**On the pressure required for a specified band gap in CaC2 (I4/mmm)**

For CaC2 (I4/mmm), the pressure is to be found at which the band gap equals 2.30 eV within 0.03 eV. To this end, a series of calculations is performed in Quantum ESPRESSO with HSE06. Structural relaxation had been carried out beforehand with PBEsol, and the resulting structures were used without further change. Runs were possible at 0, 2, 4, 6 and 8 GPa only, and the discussion below is confined to these settings.

As a starting point, the calculation at 6 GPa gives 2.05 eV. This value is below the target, and a single run does not reveal in which direction the setting should change. A second calculation is therefore made at 4 GPa, giving 2.17 eV.

From the last two runs, a linear estimate gives about 1.8 GPa. Of the available settings, 2 GPa lies closest, and it yields 2.30 eV. With this result, the target of 2.30 eV is met within the tolerance, and the search concludes after three runs.